# Crystals of three elements screened for effective electron mass

Among 8 crystals of three elements, I searched for one with an effective electron mass of 0.133 mₑ, within 0.010 mₑ. The calculations used PBE+D3 in SIESTA 5.4.2, one candidate per run. Earlier calculations give the minimum direct gap of each candidate. Here they are:

| candidate | structure | minimum direct gap (eV) |
|---|---|---|
| MgZn4Se5 | R3m | 1.54 |
| MgSnO3 | Pnma | 1.68 |
| CdSnO3 | Pnma | 0.56 |
| Zn2HgS3 | P6_3mc | 0.93 |
| KLaO2 | R-3m | 3.82 |
| ZnSnO3 | C2/m | 0.55 |
| SrSnO3 | Pnma | 1.74 |
| Ag2BrF | P4/nmm | 1.77 |

Earlier results tell us something about crystals of three elements. When the minimum direct gap is larger, the effective electron mass is mostly larger too. I relied on that.

1. I started with MgSnO3, which gives 0.260 mₑ.
2. That is too high. So the next candidate has a smaller minimum direct gap: Zn2HgS3, at 0.93 eV. It gives 0.128 mₑ.

That matches the target of 0.133 mₑ. The search ends with this crystal, after two runs.